The target is an effective hole mass of 1.2 mₑ, with a tolerance of 0.1 mₑ. The candidates are 9 crystals of four elements. The effective hole mass comes from r2SCAN calculations in VASP 6.6.1, one crystal at a time.

Earlier calculations provide these values of the minimum direct gap:

```
candidate,minimum direct gap (eV)
MgCd6Te6Se (Cm),1.3
LaAl2AsO6 (R32),1.3
YSc2AlN4 (Cmmm),0.6
NaYBr2Cl2 (R3m),4.3
MgCdHg2Se4 (Pmm2),0.6
ScAl2B5N8 (Cm),3.2
K2VAgS4 (Fddd),1.6
Ag6SbPSe6 (R3),1.5
YAl2BiO6 (P-3m1),2.9
```

Earlier data on crystals of four elements link the minimum direct gap to the effective hole mass. A larger minimum direct gap there mostly means a larger effective hole mass. This directs the search.

The first run is for MgCdHg2Se4. Its effective hole mass is 0.2 mₑ. Below the target. The search turns to K2VAgS4, whose minimum direct gap is 1.6 eV, a larger value. Its result is 1.2 mₑ. The crystal meets the target. No further candidates are needed.